The biaxial strain in the (100) plane that gives Ga2AsP (P-4m2) a chosen band gap

Calculations with PBE, run in VASP, were used to find the biaxial strain in the (100) plane that brings the band gap of Ga2AsP (P-4m2) to 0.634 eV, allowing a deviation of 0.020 eV. Calculations for this entry are available only at -1, 0, +1 and +2 %.

The opening run is made at 0 % and comes out at 0.806 eV. The value is too high so far, and with a single data point the direction is not yet known. The second run, at +2 %, comes out at 0.434 eV. Taking a straight line through the previous two runs, the target falls at about +0.9 %, and the closest setting that can be used, +1 %, produces 0.622 eV. This meets the target of 0.634 eV within the tolerance, and the search is complete.